A crystal with a chosen maximum zone-centre phonon frequency without LO shift among crystals that contain magnesium

The task is to find which of 10 crystals that contain magnesium has a maximum zone-centre phonon frequency without LO shift of 562 cm⁻¹, within 10 cm⁻¹. The maximum zone-centre phonon frequency without LO shift is calculated for one candidate at a time, with PBEsol in Quantum ESPRESSO 7.5. The mean nearest-neighbour distance of every candidate is known from earlier calculations. It is listed below.

| candidate | structure | mean nearest-neighbour distance (Å) |
|---|---|---|
| CaMgTe2 | P3m1 | 2.85 |
| Mg3ZnSeS3 | Pmm2 | 2.41 |
| MgSnN2 | R-3m | 2.23 |
| MgZn2P2 | P-3m1 | 2.46 |
| MgTe | P4_2/mnm | 2.77 |
| MgZnHgS3 | P3m1 | 2.40 |
| MgF2 | P6_222 | 1.87 |
| MgCu | CsCl type | 2.69 |
| MgZnCd2O4 | P3m1 | 2.04 |
| MgZnGeO3 | P3m1 | 2.00 |

Earlier results for crystals that contain magnesium show a trend. Those with a larger mean nearest-neighbour distance mostly have a lower maximum zone-centre phonon frequency without LO shift. This guides the choice. The rule applies only to crystals that contain magnesium.

A first calculation for MgF2 gives 621 cm⁻¹. The result is above the target. So a crystal with a larger mean nearest-neighbour distance comes next: MgZnGeO3, at 2.00 Å. It yields 561 cm⁻¹. The match is found. The search ends here, after two runs.